Finding the pressure at which Mg5ZnO6 (Cmmm) reaches a target minimum direct gap

At what pressure is the minimum direct gap of Mg5ZnO6 (Cmmm) 4.14 eV, to within 0.03 eV? We find out with PBEsol+D3(BJ) calculations in SIESTA. Runs are possible only at 0, 4, 8 and 12 GPa.

The first run, at 8 GPa, gives 4.35 eV. The value is too high. To learn which way it moves, we run at 0 GPa as well and obtain 3.93 eV. The linear estimate from the last two runs is about 4.0 GPa. We run at 4 GPa, the closest available setting, and get 4.14 eV. With this result inside the tolerance, the search ends. It takes three runs in all.